At which pressure does the band gap of GaInAsP (Pmm2) reach 1.271 eV, within 0.010 eV? Calculations with HSE06 in VASP answer this. For this question the available settings are 0, 0.5, 1 and 2 GPa. No other values can be computed.

The result of the first run, at 1 GPa, is 1.225 eV. This is too low. With only one run, the direction is not yet known, so a second run is made at 0.5 GPa. It gives 1.172 eV. The result moved further from the target, so the next setting is 2 GPa, on the other side. It gives 1.298 eV. Since the results for 1 GPa and 2 GPa bracket 1.271 eV but neither is within the tolerance, no available setting meets the target. The closest result, 1.298 eV, comes from 2 GPa. A linear estimate between the two puts the target at approximately 1.63 GPa.